Which of 16 sulfur vacancies in crystals that contain sulfur has a defect formation energy of 3.193 eV, within 0.070 eV? Candidates are calculated one by one with PBE+D3(BJ) in VASP 6.6.1.

For each candidate, maximum shift of a host atom is already known from earlier calculations:

<table>
<tr><th>candidate</th><th>crystal structure</th><th>defect</th><th>max. shift of a host atom (Å)</th></tr>
<tr><td>NbW2MoS8</td><td>P-6m2</td><td>S vacancy (site 3 of 4), cell of 35 atoms</td><td>0.0</td></tr>
<tr><td>TiSn3S8</td><td>Pm</td><td>S vacancy (site 6 of 8), cell of 23 atoms</td><td>0.4</td></tr>
<tr><td>NbSeS</td><td>P6_3mc</td><td>S vacancy, cell of 23 atoms</td><td>0.4</td></tr>
<tr><td>CuBiSCl2</td><td>Cmcm</td><td>S vacancy, cell of 29 atoms</td><td>0.9</td></tr>
<tr><td>Sn2TeS3</td><td>P3m1</td><td>S vacancy (site 1 of 3), cell of 23 atoms</td><td>0.6</td></tr>
<tr><td>VS2</td><td>P6_3/mmc</td><td>S vacancy, cell of 23 atoms</td><td>0.5</td></tr>
<tr><td>WMoTe2S2</td><td>Pmn2_1</td><td>S vacancy (site 2 of 2), cell of 23 atoms</td><td>0.1</td></tr>
<tr><td>Ta2PdS6</td><td>C2/m</td><td>S vacancy (site 1 of 3), cell of 26 atoms</td><td>0.3</td></tr>
<tr><td>Mo4SeS7</td><td>Pm</td><td>S vacancy (site 3 of 7), cell of 23 atoms</td><td>0.1</td></tr>
<tr><td>WMoSeS3</td><td>P3m1</td><td>S vacancy (site 2 of 6), cell of 35 atoms</td><td>0.0</td></tr>
<tr><td>Al2SeS</td><td>R3m</td><td>S vacancy, cell of 27 atoms</td><td>0.3</td></tr>
<tr><td>TiTaSnS6</td><td>P3m1</td><td>S vacancy (site 3 of 6), cell of 35 atoms</td><td>0.4</td></tr>
<tr><td>Ta2WMoS8</td><td>Pmm2</td><td>S vacancy (next to 2 Mo and 1 Ta), cell of 23 atoms</td><td>0.0</td></tr>
<tr><td>W3MoSe2S6</td><td>Cm</td><td>S vacancy (site 5 of 6), cell of 35 atoms</td><td>0.1</td></tr>
<tr><td>Zr2SeS3</td><td>P3m1</td><td>S vacancy (site 1 of 3), cell of 23 atoms</td><td>0.9</td></tr>
<tr><td>NbVS4</td><td>P-6m2</td><td>S vacancy (next to 3 V), cell of 23 atoms</td><td>0.6</td></tr>
</table>

Guide for the selection: in earlier results for sulfur vacancies in crystals that contain sulfur, maximum shifts of a host atom and defect formation energies mostly move in opposite directions.

Starting with the S vacancy in VS2, the defect formation energy comes out as 2.020 eV.

Result too low. Next candidate the S vacancy in NbW2MoS8, maximum shift of a host atom 0.0 Å, smaller than before. Result 3.543 eV.

Result too high. Next candidate the S vacancy in WMoTe2S2, maximum shift of a host atom 0.1 Å, larger than before. Result 3.192 eV.

This crystal is the one the search was looking for.